At which pressure does the mean nearest-neighbour distance of CuBr (zinc blende) equal 2.423 Å, within 0.001 Å? The question is answered by PBEsol calculations in GPAW. The setting can take only the values 0, 0.5, 1, 1.5 and 2 GPa, and no others are available for calculation.

The search begins at 1.5 GPa, where the result is 2.409 Å. At this stage the result was too low. It is known that pressure usually brings the atoms closer together. Accordingly, the search moved to 1 GPa, where the calculated value was 2.416 Å. The straight line through the two most recent points crosses the target at about 0.50 GPa. A run at 0.5 GPa, the nearest available setting, gives 2.423 Å. As this is within the tolerance of the target value, no further runs were made. The search required three runs.